Thickness of a film with (11-20) faces and the mean nearest-neighbour distance of KYF4 (R-3m)

We search for the thickness of a film with (11-20) faces that brings the mean nearest-neighbour distance of KYF4 (R-3m) to 2.256 Å within 0.003 Å, using SevenNet-l3i5 in SevenNet. The setup permits calculations at 4, 6, 8.1 and 10.1 Å and at no other settings.

The first run, at 10.1 Å, gives 2.289 Å. The search opens at the extreme end of the range, and the result there is too high. That leaves settings on one side only. We run 6 Å next and obtain 2.257 Å. This lies within the tolerance around the target of 2.256 Å, so the search stops after two runs.